## Finding a target formation energy among crystals that contain cadmium

r2SCAN calculations in GPAW are used to find, among 12 crystals that contain cadmium, one with a formation energy of -0.36 eV/atom. A result within 0.04 eV/atom counts as a match. Candidates are calculated one by one. Below is the mean nearest-neighbour distance for every candidate. These values were calculated earlier.

| candidate | structure | mean nearest-neighbour distance (Å) |
|---|---|---|
| CdPbTe2 | P3m1 | 2.90 |
| Tl2CdCl4 | I4/mmm | 2.72 |
| BeCd2SeS2 | P3m1 | 2.35 |
| CaCd | CsCl type | 3.30 |
| ZnCd3TeSe2S | Amm2 | 2.57 |
| ScCd2 | cubic Laves | 3.01 |
| Zn3CdTe2S2 | Cmm2 | 2.47 |
| ZnCdO2 | Cm | 2.04 |
| MgZnCd4S6 | P3m1 | 2.47 |
| HgCdSe2 | P3m1 | 2.66 |
| ZnCd3Te4 | P-43m | 2.72 |
| Nb2Cd3Sb4 | P-43m | 2.74 |

Within crystals that contain cadmium, the formation energy is mostly higher where the mean nearest-neighbour distance is larger. Earlier results show this trend. It guides which candidate comes next.

The first run is for ScCd2. Its formation energy is -0.22 eV/atom.

Too high. CdPbTe2 is chosen next for its smaller mean nearest-neighbour distance of 2.90 Å. The result is -0.40 eV/atom.

This crystal is the match. The search took two runs.